# Screening crystals that contain aluminium by Young's modulus

Candidates from a set of 12 crystals that contain aluminium are calculated one at a time with PET-OMat-S in UPET, until one shows a Young's modulus of 195.46 GPa within 7.00 GPa. The following table gives the formation energy of each candidate as obtained in earlier calculations.

| candidate | structure | formation energy (eV/atom) |
|---|---|---|
| Sc2Al4GaBN8 | I-4m2 | -1.101 |
| LaAl7N8 | P4/mmm | -0.941 |
| Al3InCu2 | Fmm2 | -0.055 |
| Al4GaInB2P8 | Pm | -0.336 |
| Al3NiRhIr | P4mm | -0.886 |
| AlFeCo2 | Cmcm | -0.337 |
| Al5Cu | R-3c | 0.009 |
| Mn2Al2GaSi | P4mm | -0.251 |
| Al3GaIn4N8 | Cm | -0.511 |
| Y2ScAl2N5 | C2/m | -1.427 |
| Al2Au | CdI2 type | -0.222 |
| Al4Ni3Pt | R3 | -0.740 |

For crystals that contain aluminium, earlier results link a higher formation energy to a lower Young's modulus in most cases, which directs the search.

The first candidate, LaAl7N8, gives 151.52 GPa.

To bring the value up, we select Sc2Al4GaBN8, whose formation energy of -1.101 eV/atom is lower, and obtain 188.48 GPa.

This crystal is the one sought, and the search ends.